Finding the strain along [001] under uniaxial stress that gives ZrSiO4 (I4_1/amd) a chosen maximum zone-centre phonon frequency without LO shift

For ZrSiO4 (I4_1/amd), we search for the strain along [001] under uniaxial stress that brings the maximum zone-centre phonon frequency without LO shift to 1056.37 cm⁻¹, accepting any result within 0.90 cm⁻¹. All runs use rigid-ion Morse in LAMMPS. Runs are available at -2.25, -1.5, -0.75 and 0 % and at no other settings.

The first run, at 0 %, gives 1050.33 cm⁻¹. With the starting setting at the edge of what is available and its result below the target, the search can only proceed in one direction. It moves to -1.5 %, where the calculation returns 1062.52 cm⁻¹. At -0.75 %, the available setting closest to the linear estimate of -0.74 % from the last two runs, the result is 1056.30 cm⁻¹. The result is close enough to the target of 1056.37 cm⁻¹, and no further runs are needed.